The aim is to find the share of Al replaced by Zn that brings the distance to the site's neighbours of AlAs (zinc blende) to 2.4794 Å, to within 0.0010 Å. Calculations use PBE in GPAW 26.7.0. We can run at 0, 3.7, 6.25 and 12.5 % only.

A first run at 6.25 % returns 2.4760 Å.

Since the result falls short and a single run cannot show the direction, we probe 12.5 %. The result is 2.4699 Å.

Linearly, the last two runs point to about 2.8 %. Running at 3.7 %, the nearest available, yields 2.4765 Å.

That moved toward the target without reaching it. Further on, 0 % gives 2.4838 Å.

Neither 0 % nor 3.7 %, which are neighbours among the available settings, gives a result within the tolerance, although 2.4794 Å lies between the two. Of these, 3.7 % is closer, with 2.4765 Å. A linear estimate places the target near 2.2 %.